This search finds the biaxial strain in the (110) plane that gives AlBN2 (P-4m2) a density of 3.41 g/cm³, within 0.01 g/cm³. Each run is an r2SCAN+D3(BJ) calculation in GPAW. The accessible settings are limited to -1, 0, +1 and +2 %.

The first run, at −1 %, gives 3.45 g/cm³. The current value is too high, and stretching a crystal usually lowers its density. This points to +1 % as the next setting. It gives 3.37 g/cm³. A straight line through the two latest results meets the target near 0.0 %, so the next run uses 0 % and gives 3.41 g/cm³. The value falls within the tolerance, and no further runs are needed.